The biaxial strain in the (0001) plane is sought at which the mean nearest-neighbour distance of BaW6O18 (P6mm) comes to 1.925 Å (tolerance 0.002 Å). Method: PBEsol in VASP. The search is restricted to the settings -3, -1.5, 0, +1.5 and +3 %.

First, at 0 %, the result is 1.943 Å.

Value too high. Since stretching a crystal usually moves its atoms apart, next: −3 %, giving 1.925 Å.

The target of 1.925 Å is met within the tolerance, and the search stops here.